Finding a target ionisation energy among films that contain aluminium

Question: which of 9 films that contain aluminium reaches an ionisation energy of 5.60 eV, within 0.04 eV? Candidates are taken one by one and calculated with PBE+D3(BJ) in CP2K.

Here are the band gaps of all candidates, taken from earlier calculations.

```
candidate           crystal structure                     film  band gap (eV)
Al2GaB3P3N3(10-10)               P31m                    4.8 Å            1.6
AlGaO3(0001)                      R-3                    8.8 Å            3.5
Al2AsP(11-20)                     R3m                    5.9 Å            0.3
AlGaBiAs(11-20)                   R3m                   10.8 Å            0.2
AlAs(10-10)                         –  14 Å, As at the surface            1.5
Al2GaAs2P(010)                   Imm2                    6.0 Å            0.4
GaAlSb2(11-20)                    R3m                    4.4 Å            1.1
Al2GaN3(010)                     Imm2                    4.7 Å            1.6
AlAgSeS(010)                       Cc                   12.5 Å            1.8
```

Earlier results for films that contain aluminium show that those with a larger band gap mostly have a higher ionisation energy. This guides the choice of the next candidate.

1. Candidate 1 is AlAgSeS(010). The calculation gives 5.87 eV.
2. Since the value lies above the target, we take AlAs(10-10), whose band gap is smaller at 1.5 eV. Its result is 5.41 eV.
3. That is below the target, so the next candidate has a larger band gap: Al2GaB3P3N3(10-10), at 1.6 eV. It gives 5.59 eV.

The result is within the tolerance. This is the crystal we were searching for.